# Finding the strain along [001] under uniaxial stress that gives SbAs3 (Pm) a chosen uniaxial stress

Task: find the strain along [001] under uniaxial stress at which SbAs3 (Pm) has a uniaxial stress of -1.179 GPa, give or take 0.200 GPa. Each run uses PBEsol in Quantum ESPRESSO 7.5. Only a fixed set of settings is allowed: -1.6, -0.8, +0.8 and +1.6 %.

A first calculation at -1.6 % gives -2.283 GPa. The result so far is too low. Physics gives a guide here: more stretching needs more tensile stress. Following it, we choose -0.8 % and obtain -1.070 GPa. That lies within the tolerance. The search is complete after two runs. An interpolation between the runs puts the exact value of -1.179 GPa at roughly -0.872 %.